### Finding the biaxial strain in the (0001) plane that gives Al4C3 (R-3m) a chosen strain normal to the plane

For Al4C3 (R-3m), we look for the biaxial strain in the (0001) plane that gives a strain normal to the plane of −1.00 % within 0.20 %. The strain normal to the plane is calculated with CHGNet 0.3.0, using the chgnet package. The available settings are -3, -1.5, +1.5 and +3 %. Values between them cannot be run.

The first run, at +3 %, gives −1.90 %.

The next run uses −1.5 % and gives 0.91 %. This choice follows from two facts: the value so far is too low, and a crystal that is stretched in a plane usually gets thinner across it.

A straight line through the last two runs reaches the target at about +1.6 %. The nearest available setting is +1.5 %, and it gives −1.04 %.

No further runs are needed, because this value is within the tolerance. In total, the search took three runs.

The runs described in this section appear in the table below, in the order in which they were carried out.

```
strain (%)  normal strain (%)
3                       −1.90
−1.5                     0.91
1.5                     −1.04
```